**Matching a required density within a set of crystals that contain phosphorus**

Using PBE in VASP, the density is calculated for one candidate after another, in order to find which of 12 crystals that contain phosphorus reaches 8.695 g/cm³ within 0.200 g/cm³. The candidates are listed below together with their known mean atomic mass.

```
candidate,mean atomic mass (u)
Sn3P4 (P4/mmm),68.58
BiP (CsCl type),119.98
BeP (P3_2),19.99
NdTl2P3 (Pmm2),107.65
Al5P2 (P-4m2),28.12
AlGaInTlP4 (P1),67.48
Sb2P3H (P4/mmm),56.24
Li2ZrP2 (I4/mmm),33.41
Si2P3 (Im-3m),29.82
Ga5InP6 (P4/mmm),54.11
Sc2BP3 (R-3m),32.27
Sr5P2 (I4/mmm),71.44
```

The choice is guided by earlier results for crystals that contain phosphorus: where the mean atomic mass is higher, the density is mostly higher as well.

The first crystal calculated is Sr5P2, with a result of 3.415 g/cm³. Since the value is too low, a candidate with a higher mean atomic mass is chosen, namely BiP (119.98 u). The calculation gives 8.595 g/cm³. The result matches the target of 8.695 g/cm³ within the tolerance, so this crystal is the one looked for, found after two runs.